We look for a crystal with an elastic constant C44 of 89.32 GPa, allowing 3.00 GPa, among 14 crystals of space group Fd-3m. One candidate at a time is calculated with MACE-MPA-0 in MACE.

The table below lists the formation energy of each candidate, taken from earlier calculations.

```
candidate,formation energy (eV/atom)
RbOs2S6,-0.1810
In3Te4,-0.2979
Lu2Zr2O7,-3.5731
Co3Te4,-0.1644
Sn2Sb2O7,-1.5307
CsAlSe2,-0.8444
NaTe2O6,-1.2496
Co3Se4,-0.2860
Lu2Ti2O7,-3.5087
Zr3N4,-1.4901
CsAlS2,-1.0740
KFe2S6,-0.2276
Si2Bi2O7,-2.0232
Lu2Hf2O7,-3.7277
```

To choose among the candidates, we use what earlier results for crystals of space group Fd-3m show: a higher formation energy mostly comes with a lower elastic constant C44. The first candidate is Sn2Sb2O7, with an elastic constant C44 of 68.69 GPa. The value is too low. A lower formation energy should help, so Si2Bi2O7 (-2.0232 eV/atom) is next. Its result is 82.64 GPa. That is too low, so the next candidate has a lower formation energy: Lu2Ti2O7, with -3.5087 eV/atom. It gives 88.14 GPa. The search ends with this crystal, after three runs.